At which biaxial strain in the (001) plane does the density of ZrTiSi2Ge2 (P2) reach 5.798 g/cm³, within 0.009 g/cm³? We answer this with a series of MACE-MPA-0 calculations in MACE. Because the runs could be performed only at -1, -0.5, 0, +0.5 and +1 %, the search for the wanted value is restricted to these settings.

Starting at 0 %, the calculation returns 5.839 g/cm³. The value so far was too high. Because stretching a crystal usually lowers its density, the next run used +1 %, which gave 5.750 g/cm³.

The straight line through the two latest points crosses the target at about +0.46 %, and the nearest available setting, +0.5 %, yields 5.795 g/cm³. The value is therefore acceptable, and the search concludes after three runs in total.

Taken together, the runs form the sequence shown in the table below, from first to last.

| strain (%) | density (g/cm³) |
|---|---|
| 0 | 5.839 |
| 1 | 5.750 |
| 0.5 | 5.795 |